The runs below search 11 crystals of three elements for one with a mean nearest-neighbour distance of 3.3354 Å, within 0.0300 Å. Candidates are taken in turn, and each is calculated with PBE in SIESTA 5.4.2.

The table below gives the mean atomic mass of each candidate, which was already known before the search began.

```
candidate     structure  mean atomic mass (u)
TaW2C3            P-6m2                    97
KMnS2              C2/c                    40
Cu2SnBi           P-6m2                   114
ZrPtGe     half-Heusler                   120
HfMoS4             Cmmm                    67
Tl3Br2Cl          P-6m2                   135
La2WO6            I-42m                    62
Si3Ge3N8             Pm                    30
SiSn2C               Cm                    69
NbAl2Ir          P4/mmm                    85
ReMoP2            P-3m1                    86
```

Among crystals of three elements, earlier results indicate that a higher mean atomic mass mostly goes with a larger mean nearest-neighbour distance, so the search was steered by the mean atomic mass of each candidate.

The first candidate is La2WO6, which gives 2.0816 Å. The result is too low. A crystal with a higher mean atomic mass is chosen next, namely Tl3Br2Cl, with 135 u, and the calculation gives 3.3427 Å. This crystal is the one that was looked for, and the search stopped here.